**Screening films with (11-20) faces for a given surface energy**

One candidate at a time, PET-OMat-S calculations in UPET 0.3.1 give the surface energy of 8 films with (11-20) faces, until one reaches 1.947 J/m² within 0.050 J/m². Known from earlier work, the mean nearest-neighbour distance of each candidate is shown below.

| candidate | crystal structure | film | mean nearest-neighbour distance (Å) |
|---|---|---|---|
| AlB4As5(11-20) | R3m | 7.0 Å | 2.09 |
| AlAg(11-20) | WC type | 4.4 Å | 2.66 |
| HfFe2MoSb2(11-20) | R3m | 8.4 Å | 2.44 |
| Al3CuAg(11-20) | P3m1 | 4.2 Å | 2.57 |
| ZnHgS2(11-20) | P3m1 | 6.0 Å | 2.35 |
| Al2SbAs(11-20) | R3m | 8.4 Å | 2.52 |
| Zr2AlC(11-20) | P6_3/mmc | 4.9 Å | 2.33 |
| Pb5Se2S3(11-20) | R-3m | 4.2 Å | 2.77 |

Among films with (11-20) faces, a larger mean nearest-neighbour distance has mostly gone with a lower surface energy in earlier results, and the search uses this.

First comes Al3CuAg(11-20), whose surface energy is 0.821 J/m². The last value is too low. A smaller mean nearest-neighbour distance points to Zr2AlC(11-20), at 2.33 Å, which gives 1.929 J/m². Its value matches the target of 1.947 J/m² within the tolerance, so this is the crystal the search looked for.